Among 16 crystals that contain hydrogen, we look for one with a volume per atom of 17.885 Å³, to within 0.400 Å³. Each candidate is calculated in turn with PBEsol, using VASP.

We already know the mean atomic mass of all candidates, as follows.

| candidate | mean atomic mass (u) |
|---|---|
| KCdHCO3 (P-6m2) | 30.4 |
| AlBiH6 (Fm-3m) | 30.3 |
| CuP2HO6 (R32) | 22.2 |
| CaNiH3 (cubic perovskite) | 20.4 |
| KAgB2H8 (P3m1) | 14.7 |
| Na3CuH4O4 (Cm) | 16.7 |
| LiAlH4 (P-43m) | 6.3 |
| YbYH2O4 (Pm) | 41.0 |
| Li3AuH4O4 (Cm) | 23.8 |
| HgSiH2O4 (Pmc2_1) | 36.8 |
| KPrH2 (P-3m1) | 45.5 |
| FeHS2 (Cmcm) | 30.2 |
| SmH2 (fluorite) | 50.8 |
| AlGa3Si4Pb4H4 (P3m1) | 73.8 |
| LaH2 (fluorite) | 47.0 |
| NbH2 (fluorite) | 31.6 |

For crystals that contain hydrogen, earlier results suggest that where the mean atomic mass is higher, the volume per atom is mostly larger as well. That points us toward the next candidate.

For SmH2, the first candidate, the volume per atom is 13.432 Å³.

The result falls short of the target. Next comes AlGa3Si4Pb4H4, with a higher mean atomic mass of 73.8 u, and it gives 17.867 Å³.

The search is complete after two runs, since this crystal meets the requirement.